## Mean nearest-neighbour distance of KAu3S2 (C2/m) as a function of biaxial strain in the (001) plane

For KAu3S2 (C2/m), the aim is a mean nearest-neighbour distance of 2.4820 Å within 0.0005 Å, reached by varying the biaxial strain in the (001) plane. The runs use PBE in Quantum ESPRESSO 7.5. Calculations are available only at the settings -2.25, -1.5, -0.75 and 0 %.

A first calculation at -0.75 % yields 2.4858 Å.

It is known that stretching a crystal usually moves its atoms apart. As the result so far is too high, the search moves to -1.5 %, where the value is 2.4829 Å.

The direction was correct but the change too small. A run further on, at -2.25 %, yields 2.4804 Å.

The search concludes without success. The target of 2.4820 Å lies between the values for the adjacent settings -2.25 % and -1.5 %, and both miss it by more than the tolerance. The closer value, 2.4829 Å, belongs to -1.5 %. A linear estimate puts the required setting at about -1.77 %.

In the order in which they were performed, the runs are as follows.

<table>
<tr><th>strain (%)</th><th>mean nearest-neighbour distance (Å)</th></tr>
<tr><td>-0.75</td><td>2.4858</td></tr>
<tr><td>-1.5</td><td>2.4829</td></tr>
<tr><td>-2.25</td><td>2.4804</td></tr>
</table>